The biaxial strain in the (0001) plane is varied until the density of Ge3Sn3N8 (P-6) comes to 5.49 g/cm³, within 0.01 g/cm³. The runs use PET-MAD-S 1.6 in UPET. Runs can only be done at 0, +1, +2 and +3 %.

The first setting is 0 %, and it gives 5.67 g/cm³. So far the result is too high. It is known that stretching a crystal usually lowers its density. This points to +2 % as the next setting, which gives 5.49 g/cm³. That lies within the tolerance around the target of 5.49 g/cm³. The search stops here.